## A target effective electron mass among crystals that contain tantalum

Calculations with PBEsol in VASP are run on one candidate at a time to find which of 8 crystals that contain tantalum has an effective electron mass of 0.99 mₑ, within 0.04 mₑ.

The table below shows the band gap of every candidate, as known from earlier calculations.

| candidate | band gap (eV) |
|---|---|
| K3TaNbSbO9 (Amm2) | 2.306 |
| Y2TaNbO8 (P1) | 2.713 |
| TaInPt (half-Heusler) | 1.014 |
| NaLiTa2O6 (Pmm2) | 2.157 |
| KLiTaNbSe6 (R3) | 0.415 |
| K2NaTaNb2O9 (Pm) | 1.945 |
| Ta2SbAsO8 (P1) | 2.347 |
| MgTa2O6 (Cmmm) | 2.489 |

Earlier results for crystals that contain tantalum show that those with a larger band gap mostly have a larger effective electron mass, and this guided the choice of candidates. The search begins with TaInPt, and the calculation gives 0.20 mₑ. That result is too low, so the next candidate is a crystal with a larger band gap: Y2TaNbO8, whose band gap is 2.713 eV. It gives 1.44 mₑ. A straight line through the last two results puts the target at a band gap of about 2.096 eV. Of the candidates left, NaLiTa2O6 comes closest, with 2.157 eV, and gives 0.46 mₑ. A linear estimate from the last two results suggests a band gap of about 2.458 eV. Among the crystals not yet calculated, MgTa2O6 is the closest, at 2.489 eV, and its result is 0.91 mₑ. For this search, the expected band gap lay between 2.489 eV and 2.713 eV, as indicated by the results so far and by the rule used to choose candidates. Since no untried candidate has a band gap in that window, the search was ended there. The closest value came from MgTa2O6, at 0.91 mₑ.